**Worked example: finding the pressure at which Ga2O3 (R-3c) reaches a chosen volume per atom**

In this exercise we ask at which pressure the volume per atom of Ga2O3 (R-3c) reaches 9.76 Å³, within 0.01 Å³. We answer it with SevenNet-l3i5+D3(BJ) calculations in SevenNet. Only the settings 0, 1.5, 3 and 6 GPa are open to us, so we work with these.

At 0 GPa, the first calculation gives 9.90 Å³.
The value so far is too high. Since pressure lowers the volume per atom, the next setting should be 3 GPa. It gives 9.76 Å³.
This is within the tolerance, so the search ends here.